The aim here is to find the share of In replaced by Al at which the bulk modulus of In4SbAs2P (Pmm2) equals 55.78 GPa to within 0.90 GPa. The calculations use PBE as implemented in VASP. Calculations are available only at 0, 25, 50, 75 and 100 %.

At 75 %, the starting point, the value is 60.24 GPa.

The result lies above the target. To find out which way to move, a second run is made at 100 %, giving 65.00 GPa.

A straight line through the previous two results crosses the target at about 52 %. Taking the nearest available setting, 50 %, yields 55.70 GPa.

This meets the target 55.78 GPa within the tolerance, and no further run is needed.